**Adjusting the biaxial strain in the (0001) plane to set the effective hole mass of GaInSe2 (P-6m2)**

Using SIESTA 5.4.2 with PBEsol+D3(BJ), we search for the biaxial strain in the (0001) plane at which the effective hole mass of GaInSe2 (P-6m2) comes to 0.225 mₑ within 0.005 mₑ. The structures used here come from a prior relaxation with r2SCAN+D3(BJ). We can run calculations at -1.6, -0.8, 0 and +0.8 %, and at no other settings.

A first calculation at 0 % yields 0.192 mₑ. The result lies below the target. To learn which way to go, we add a run at −1.6 %, which gives 0.258 mₑ.

From a linear estimate based on the last two runs, the target lies at about −0.80 %. Running at −0.8 %, the nearest available setting, yields 0.225 mₑ. With the result inside the tolerance around the target of 0.225 mₑ, the search is complete.